**Which of the crystals of space group P6_3/mmc that contain carbon has the wanted density of states near the Fermi level**

The task is to find which of 8 crystals of space group P6_3/mmc that contain carbon has a density of states near the Fermi level of 0.975 states/eV per atom, within 0.020 states/eV per atom. We calculate the density of states near the Fermi level for one candidate at a time with WC in SIESTA 5.4.2. Structure relaxation was done beforehand, using PBEsol.

The table below lists the mean atomic mass of each candidate, which is already known.

| candidate | mean atomic mass (u) |
|---|---|
| V2PC | 36.22 |
| HfNb2C | 94.08 |
| Nb2GaC | 66.89 |
| Zr2HfC | 93.24 |
| Zr2MoC | 72.60 |
| Zr2RuC | 73.88 |
| Nb2InC | 78.16 |
| Nb2AlC | 56.20 |

We can use a trend from earlier results here. For crystals of space group P6_3/mmc that contain carbon, those with a higher mean atomic mass mostly also have a higher density of states near the Fermi level.

Our first candidate, Zr2RuC, gives a density of states near the Fermi level of 0.678 states/eV per atom. We are below the target. The next crystal, Zr2HfC, has a higher mean atomic mass (93.24 u) and gives 0.526 states/eV per atom. The result for Zr2HfC breaks the rule of thumb, a reminder that the mean atomic mass is not the only factor. The search continues. Since the result is too low, the next candidate should have a higher mean atomic mass. We take HfNb2C (94.08 u) and get 0.990 states/eV per atom. That matches the target within the tolerance, and the search ends with this crystal.